## Biaxial strain in the (100) plane required for a target volume per atom in YSc2GaN4 (I4/mmm)

Target: a volume per atom of 11.68 Å³ for YSc2GaN4 (I4/mmm), within 0.03 Å³. Variable: biaxial strain in the (100) plane. Method: SevenNet-l3i5 in SevenNet 0.13.0. The available settings are limited to -3, -2, -1 and 0 %.

At 0 % the result is 12.05 Å³.

Stretching a crystal usually gives it more volume. With the value too high, the next run uses -1 % and gives 11.90 Å³.

The last two runs, joined by a straight line, put the target near -2.5 %. The run at -2 %, the closest setting available, gives 11.74 Å³.

The value moved toward the target without reaching it, so the next run goes further, to -3 %. It gives 11.59 Å³.

No setting meets the tolerance. The target 11.68 Å³ lies between the results of the neighbouring settings -3 % and -2 %, but neither is close enough. The closest is -2 %, at 11.74 Å³. Linear interpolation between the two reaches the target at about -2.4 %.